Calculations with PBEsol, run in the unnamed plane-wave code, are used to locate the biaxial strain in the (100) plane at which the mean nearest-neighbour distance of NiB (Cmcm) comes to 1.9258 Å, with a tolerance of 0.0030 Å. Calculations are available at -2.4, -1.6, -0.8 and 0 % and at no other settings.

We begin at 0 %, where the calculation yields 1.9342 Å. The value so far is too high. Since stretching a crystal usually moves its atoms apart, the next setting is -1.6 %, which gives 1.9039 Å.

A linear estimate from the last two results puts the target near -0.44 %. The closest setting that can be used is -0.8 %, where the result is 1.9190 Å. For the target of 1.9258 Å, the search ends without a match. The adjacent settings -0.8 % and 0 % fall on either side of it, neither within the tolerance. Closest is -0.8 %, at 1.9190 Å, and a straight line between the two results meets the target near -0.44 %.